Calculations at the TM level with VASP were used to find the strain along [001] under uniaxial stress for which the volume per atom of TeO2 (P4_12_12) equals 14.343 Å³ to within 0.020 Å³. The available settings are restricted to -2, -1, 0, +1 and +2 %.

The first calculation, performed at -2 %, yielded 14.171 Å³. The value obtained so far was too low. Since stretching a crystal usually gives it more volume, the search moved to -1 %, which gave 14.256 Å³. A linear estimate based on the last two results places the target near 0.0 %. The closest available setting is 0 %, at which 14.344 Å³ was obtained. The target of 14.343 Å³ is thus met within the tolerance, and the search was concluded after three runs.